The aim of this series of runs is to find the biaxial strain in the (111) plane at which the minimum direct gap of CdS (zinc blende) reaches 0.69 eV, within 0.01 eV. Each run is an LDA calculation in PySCF 2.15.1. The geometries come from an earlier relaxation with r2SCAN and were kept as they were for the present calculations. Runs can be carried out at 0, +1, +2 and +3 % and at no other settings.

Starting at 0 %, the value obtained is 0.77 eV. The search began at one end of the settings, where the result turned out too high. Only one direction was left open after that, and the following run, at +1 %, gave 0.69 eV. The result falls within the tolerance around the target 0.69 eV, which ended the search after two runs.